The question is this. At which pressure does the minimum direct gap of NbPb2BiO6 (Pmm2) reach 1.431 eV, within 0.030 eV? Calculations with rev-vdW-DF2 in VASP will answer it. The choice of setting is limited. A run can be made at 0, 2, 4 and 6 GPa only.

At 0 GPa, the starting point, the value is 1.632 eV. The value from the first run is too high. That run used the outermost setting, so nothing lies further in that direction. We therefore turn to 4 GPa, and obtain 1.207 eV. A straight line through the last two runs reaches the target at about 1.9 GPa. The nearest available setting is 2 GPa. It gives 1.419 eV. This is within the tolerance. No further run is needed.

The runs described so far are gathered in the table below, in their original order.

\begin{tabular}{lr}
\hline
pressure (GPa) & minimum direct gap (eV) \\
\hline
0 & 1.632 \\
4 & 1.207 \\
2 & 1.419 \\
\hline
\end{tabular}